Setting the biaxial strain in its plane to obtain a target mean nearest-neighbour distance for GeBiSbTe4 (single layer)

Using SevenNet 0.13.0 and SevenNet-l3i5, we look for the biaxial strain in its plane at which the calculated mean nearest-neighbour distance of GeBiSbTe4 (single layer) equals 3.0319 Å, allowing a deviation of 0.0020 Å. Only 0, +1.2, +2.4 and +4.8 % are available as settings for the runs, and any answer must be chosen from among them.

A first run at 0 % gives a value of 2.9956 Å. Since the value is too low and stretching a crystal usually moves its atoms apart, there is no need to test settings on the other side. The next run, at +2.4 %, produces 3.0136 Å. A linear estimate from the last two runs puts the target at roughly +4.8 %. The nearest setting available is +4.8 %, which gives 3.0306 Å. That is close enough to the target of 3.0319 Å, and the search stops after three runs.